At which pressure does the lattice parameter a of Cr2Al (I4/mmm) reach 2.904 Å, within 0.001 Å? Calculations with r2SCAN in the unnamed code answer this. Runs are possible at 0, 2, 4 and 6 GPa, and not at any setting in between.

A first run is made at 0 GPa. It gives 2.929 Å. It is known that pressure usually shortens the lattice parameters. As the value obtained so far is too high, the search moves to 4 GPa, and the result there is 2.913 Å.

Drawing a straight line through the two latest points puts the target at roughly 6.2 GPa. At 6 GPa, the nearest available setting, the result is 2.905 Å. The target, 2.904 Å, is reached within the tolerance, so the search ends.

For reference, all of these runs are collected in the following table in the order they were carried out.

```json
[
  {"pressure (GPa)": 0, "a (Å)": 2.929},
  {"pressure (GPa)": 4, "a (Å)": 2.913},
  {"pressure (GPa)": 6, "a (Å)": 2.905}
]
```